Calculations with PET-MAD-S 1.6 in UPET were made, one candidate at a time, to find which of 11 crystals that contain boron had a maximum zone-centre phonon frequency without LO shift of 536.78 cm⁻¹ within 20.00 cm⁻¹.

The candidates, with their bulk modulus from earlier calculations, were as follows.

```
candidate            bulk modulus (GPa)
NbB2 (P6/mmm)                     198.2
Y3ScIn4B4N12 (P3m1)                88.0
NbVBC (P3m1)                      255.3
Ga2InB3As2P4 (P1)                  95.6
MgTiB4 (P6/mmm)                   150.5
Ga2BN3 (R3)                       237.5
GaBSbAs (Pmm2)                     78.3
GaBP2 (P3m1)                      112.2
Al3B5As8 (Cm)                      88.6
Ag2B (rutile)                      73.7
AlB3As2P2 (R3m)                   115.9
```

For crystals that contain boron, a higher bulk modulus had mostly gone with a higher maximum zone-centre phonon frequency without LO shift in earlier results, and this was used to decide which candidate to try.

First, Ga2BN3 was calculated: 948.66 cm⁻¹. The result was too high. Next came Ag2B, with a lower bulk modulus of 73.7 GPa, which gave 490.76 cm⁻¹. By a straight line through the last two points, the target lay at a bulk modulus of about 90.2 GPa. Among the remaining candidates Al3B5As8 was nearest (88.6 GPa) and gave 729.63 cm⁻¹. Drawing a straight line through the last two results gave a bulk modulus of about 76.6 GPa. GaBSbAs, at 78.3 GPa, was closest among those left and gave 572.77 cm⁻¹. No untried candidate was found with a bulk modulus between 73.7 GPa and 78.3 GPa, the range in which the results and the search rule placed the wanted crystal. The nearest value recorded was 572.77 cm⁻¹, for GaBSbAs. The search was closed at that point.